### Adjustment of biaxial strain in the (001) plane to reach a target volume per atom in Au4SnPbP4 (Amm2)

The question considered here is the biaxial strain in the (001) plane at which Au4SnPbP4 (Amm2) attains a volume per atom of 20.45 Å³, with a tolerance of 0.03 Å³. Calculations with r2SCAN, carried out in the unnamed plane-wave code, are used to answer it. Calculations are available only at -2.25, -1.5, -0.75 and 0 %.

Starting at 0 %, the calculation gives 20.91 Å³.

Stretching a crystal usually gives it more volume, as is known. As the value so far is too high, the search continues with -1.5 %, which produces 20.46 Å³.

This satisfies the tolerance. The search therefore ends, having required two runs in total.